# Searching crystals that contain tin for a wanted effective hole mass

Which of 14 crystals that contain tin has an effective hole mass of 2.2 mₑ, within 0.1 mₑ? The effective hole mass was calculated with GLLB-SC in GPAW, one candidate at a time. Structures were relaxed with r2SCAN first, and the properties were then calculated on those fixed structures with a different method. Previous calculations already provide the band gap for all candidates. They are collected in the table.

```
candidate  structure  band gap (eV)
CaSnN2          R-3m          1.405
Si4GeSn         Imm2          0.465
HfSnSO2       P4/mmm          1.445
Si9Sn            I-4          1.042
MgSnSe3          R-3          1.088
Si2Ge3Sn        Imm2          0.535
Zn2GeSnO6         R3          3.834
KYSn2O6         Amm2          3.583
Si3Sn2C         P321          0.857
Na4SnO3           Cc          4.011
HfSnO4        P4/mmm          2.795
Si4Ge5Sn         I-4          0.953
Sr2SnO4       I4/mmm          5.521
Si5Sn           P3m1          0.305
```

Within crystals that contain tin, the band gap and the effective hole mass have mostly risen together in earlier results: a larger band gap, a larger effective hole mass. That helps decide where to look.

The first candidate is Si2Ge3Sn, whose effective hole mass comes out at 0.1 mₑ. The value falls short, which points to a crystal with a larger band gap. Next is Na4SnO3 (4.011 eV), giving 2.2 mₑ. That matches the target of 2.2 mₑ, and the search ends with this crystal.